This section looks for the share of Se replaced by S at which GeSe (single layer) has a mean nearest-neighbour distance of 2.5316 Å. A deviation of 0.0060 Å is allowed. The calculations use PBE in GPAW 26.7.0. The calculations can only be done at 0, 25, 50, 75 and 100 %.

The first run, at 25 %, gives 2.4919 Å.

The first result is too low. It is not yet clear which way to go. To find out, a run at 75 % follows. It gives 2.4396 Å.

The result got worse after the last step. So I went the other way, to 0 %. There the result is 2.5297 Å.

This value is close enough to 2.5316 Å. No further runs are needed.